### Screening crystals of space group Pa-3 for a wanted transverse speed of sound

Goal: find, among 8 crystals of space group Pa-3, a crystal whose transverse speed of sound is 4.3 km/s give or take 0.1 km/s. Method: PET-OMat-S, code: UPET, one crystal per run. Before starting, it helps to have the volume per atom of each candidate at hand. These values come from earlier calculations:

```
candidate  volume per atom (Å³)
NiP2                      13.55
GeO2                       9.03
RuSe2                     17.97
NiAs2                     16.17
PdP2                      15.92
AlSb                      27.47
PtP2                      15.81
RuO2                       9.67
```

For crystals of space group Pa-3, earlier results show a transverse speed of sound that is mostly lower where the volume per atom is larger. We let this guide which candidate to try.

1. The first candidate is GeO2. Its transverse speed of sound comes out as 4.7 km/s.
2. Too high. The next candidate is NiP2, with a larger volume per atom of 13.55 Å³, and it gives 4.2 km/s.

NiP2 meets the target with 4.2 km/s, after two runs.